At which share of Mo replaced by W does the formation energy of HfTa2Mo3C6 (Pm) reach −0.374 eV/atom, within 0.002 eV/atom? Calculations with PBEsol in VASP are used to find out. No setting other than 0, 33.3, 66.7 and 100 % is available for a run.

A first calculation at 33.3 % yields −0.361 eV/atom.
The value is above the target, but the direction of change is not yet known. At 100 %, a second run gives −0.327 eV/atom.
The last two runs, joined by a straight line, meet the target near 8 %. Of the available settings, 0 % is closest. It gives −0.374 eV/atom.
The search ends here, after three runs. The result is within the tolerance.

All runs are collected in the following table, in chronological order.

\begin{tabular}{lr}
\hline
share replaced (\%) & formation energy (eV/atom) \\
\hline
33.3 & -0.361 \\
100 & -0.327 \\
0 & -0.374 \\
\hline
\end{tabular}